Search over pressure for a target band gap in ZrHfS4 (P-3m1)

The question was at which pressure the band gap of ZrHfS4 (P-3m1) reaches 0.299 eV, within 0.020 eV. We answered it with PBE+D3(BJ) calculations in VASP 6.6.1. Only the settings 0, 1, 2 and 4 GPa were available for the runs.

The search began at 0 GPa. The result was 0.717 eV.
After the first run at the end of the range gave too high a value, the only settings left were on one side of it. We ran 1 GPa next. The result was 0.584 eV.
Following a straight line through the last two points, the target should be reached near 3.1 GPa. We used 4 GPa, the nearest available setting, and obtained 0.291 eV.
This was close enough to 0.299 eV, which ended the search after three runs.